Which of these 14 crystals that contain lanthanum has a formation energy of -0.59 eV/atom, within 0.10 eV/atom? We calculate the formation energy one candidate at a time, using optB88-vdW in SIESTA 5.4.2. The table lists the volume per atom for each candidate, from earlier calculations.

```
candidate          volume per atom (Å³)
La2CdP2Te (P-6m2)                  34.8
KLaHf2O6 (Pmm2)                    14.0
La2Ag3Pt3 (Amm2)                   21.4
CsLaTa2O6 (Fm-3m)                  13.7
LaScO3 (R-3c)                      13.4
LaY2ScO6 (Cm)                      13.9
La2AuPt (Amm2)                     26.5
La3In4Ge (I4/mcm)                  28.9
La2MgP2Te (P-6m2)                  34.5
LaYAl2O6 (P-3m1)                   13.0
LaAlO3 (R-3c)                      11.2
La3ScO6 (R3)                       15.9
KLaTi2O6 (Pmm2)                    12.1
La2Zn3Pt3 (Amm2)                   20.2
```

In earlier results for crystals that contain lanthanum, volume per atom and formation energy mostly rise together. A larger volume per atom points to a higher formation energy. The next candidate is picked on that basis.

First candidate: LaYAl2O6. Its formation energy is -3.47 eV/atom. Too low. Next is a crystal with a larger volume per atom: La3In4Ge, at 28.9 Å³. It gives -0.61 eV/atom. This crystal fits the target -0.59 eV/atom. The search ends here, after two runs.